We want the thickness of a film with (111) faces that brings the work function of Ir2P (antifluorite) to 4.92 eV. A deviation of up to 0.01 eV is accepted. The runs use PBE, in VASP. Calculations can be run at 6.5, 9.7, 12.9 and 16.1 Å, and at no other setting.

We start at 16.1 Å. The result is 5.01 eV. The first setting was the outermost one available. Its value was too high. So the remaining choices all lie on one side. We try 12.9 Å next and obtain 4.97 eV. That step went the right way but not far enough. We go further, to 9.7 Å. This gives 4.95 eV. The value moved towards the target but did not reach it. So we carry on to 6.5 Å. It gives 4.91 eV. This meets the target of 4.92 eV. We stop here.